Locating a prescribed volume per atom among crystals that contain zirconium

The task is to identify, among 13 crystals that contain zirconium, one with a volume per atom of 11.544 Å³ within 0.400 Å³. Calculations with SevenNet-0 in SevenNet 0.13.0 are carried out for one candidate at a time. The search can draw on the mean atomic mass, which is known for each candidate and listed below.

```
candidate	mean atomic mass (u)
Zr2Ag (I4/mmm)	97
ZrNb5N6 (Cmmm)	53
ZrTiO4 (Pmmn)	34
Zr2HfTiO8 (I-4)	45
ZrHfO4 (P-42_1m)	56
ZrSnPb2O6 (Pmm2)	72
La2ZrFeS6 (Fm-3m)	62
ZrTiO4 (I4_1/a)	34
ZrNbN2 (P4/nmm)	53
ZrHf2Pb3O9 (Cmmm)	81
CaZrC4 (P-1)	30
ZrHfNi6B (P4mm)	70
Sr2ZrHfO6 (Amm2)	54
```

Earlier results for crystals that contain zirconium show that those with a higher mean atomic mass mostly have a larger volume per atom, and this guides the choice of candidates. The search started from ZrHfNi6B, for which the calculated volume per atom is 12.461 Å³. The result lies above the target. Accordingly, ZrHfO4 was selected, whose mean atomic mass of 56 u is lower. Its calculation yielded 13.025 Å³. For ZrHfO4, the rule of thumb did not hold: the result moved away from the target. Evidently more than the mean atomic mass is involved, and the search proceeds. Since the value exceeds the target, the next candidate was chosen with a lower mean atomic mass. This is ZrNb5N6, at 53 u, and the result was 11.505 Å³. The target is thus met by ZrNb5N6, at 11.505 Å³.